Locating the thickness of a film with (001) faces that sets the density of states near the Fermi level of Fe2Ni (I4/mmm)

The question was at which thickness of a film with (001) faces the density of states near the Fermi level of Fe2Ni (I4/mmm) comes to 0.97 states/eV per atom, within 0.01 states/eV per atom. We answered it with PW91 calculations in VASP. The calculations used structures that had previously been relaxed with PBE. No setting other than 5.5, 11.1, 16.6 and 22.2 Å is accessible to the calculations.

At 5.5 Å, the first calculation gave 1.07 states/eV per atom. Starting at the limit of the range, the first run gave too high a value. The remaining settings all lie on one side of it. Of these, 16.6 Å comes next. Its run gives 0.91 states/eV per atom. With the target between the results at 5.5 Å and 16.6 Å, the next run was placed at 11.1 Å. It yielded 0.98 states/eV per atom. This meets the tolerance. In total, the search required three runs.